The aim of this search is to identify, among 9 crystals of space group I4/mmm, one whose Drude plasma energy equals 4.8 eV to within 0.1 eV. Each candidate was calculated individually with the unnamed code at the r2SCAN level. The following table lists, for each candidate, the Fermi velocity established in earlier calculations.

| candidate | mean Fermi velocity (×10⁵ m/s) |
|---|---|
| Ta2V | 4.105 |
| Hf2Pd | 4.990 |
| Pt3Mo | 4.535 |
| NiCu2Ag | 6.117 |
| TiAl2 | 4.824 |
| YC2 | 9.644 |
| CsN2 | 3.714 |
| Ag3Au | 13.293 |
| Pd3Mo | 4.005 |

Previous results for crystals of space group I4/mmm show a general tendency for the Drude plasma energy to be higher when the Fermi velocity is higher, and candidates were chosen with this in mind.

For NiCu2Ag, taken first, the result is 5.9 eV. This is too high, so a crystal with a lower Fermi velocity was chosen next: CsN2, with a Fermi velocity of 3.714 ×10⁵ m/s. It gives 3.4 eV. A straight line through the last two results puts the target at a Fermi velocity of about 5.060 ×10⁵ m/s. Of the remaining candidates, Hf2Pd comes closest (4.990 ×10⁵ m/s), and it gives 4.8 eV. Its value matches the target of 4.8 eV within the tolerance, so this is the crystal being looked for.